The aim is a pressure of 58.4 GPa for Cl (fcc), within 3.0 GPa, and the volume per atom needed for it is determined by calculation (PBE, VASP). Calculations can be carried out only at the following settings: 12.688, 21.226, 21.767 and 33.742 Å³.

A first run was made at 21.767 Å³, giving -0.2 GPa. With the value so far being too low, the search is moved towards 12.688 Å³, because a smaller volume means a higher pressure. This run gives 56.4 GPa. The tolerance is met, so the search is ended here.